## Picking one of the crystals that contain indium by its effective hole mass

The search covers 11 crystals that contain indium, looking for an effective hole mass of 0.13 mₑ within 0.01 mₑ. I calculated the effective hole mass for one candidate at a time, with r2SCAN in the unnamed plane-wave code. The table below lists the band gap for each candidate, as known from earlier calculations.

```
candidate    structure  band gap (eV)
MnInAsSe           R3m           0.48
In4SbAsP2        I-42m           0.33
Ga4In4As3P5       Amm2           1.00
Al3InSbAs3          Cm           1.20
Ga3In2N5            C2           1.01
Al3In2As3P2        R3m           1.28
Al2GaInAsP3         Cm           1.46
Ga2In2SbP3        Cmm2           0.38
LuYIn2O6          Imm2           2.66
Ga2InAsP2           Cc           1.34
AlIn4As5           R3m           0.42
```

For crystals that contain indium, earlier results suggest a trend: the band gap and the effective hole mass tend to rise together, so those with a larger band gap mostly have a larger effective hole mass. This guides which one to pick.

The first candidate is Ga2InAsP2, and its effective hole mass comes out at 0.19 mₑ. Too high, so the next choice is a crystal whose band gap is smaller. That is Al3InSbAs3, at 1.20 eV, and it comes out at 0.21 mₑ. This time the rule of thumb failed: Al3InSbAs3 ended up further from the target. Clearly there is more to it than the band gap, but the search continues. To bring the result down, the search picks a crystal with a smaller band gap: Ga3In2N5 (1.01 eV). It gives 0.27 mₑ. The rule of thumb did not hold for Ga3In2N5, whose value moved away from the target. The band gap is only part of the picture, and the search goes on. To bring the value down, the next candidate should have a smaller band gap. The choice is Ga4In4As3P5, at 1.00 eV, which gives 0.16 mₑ. The result is above the target. I therefore moved to a crystal with a smaller band gap, namely MnInAsSe (0.48 eV), which gives 0.13 mₑ. This is close enough to the target of 0.13 mₑ, so the search ends here, after five runs.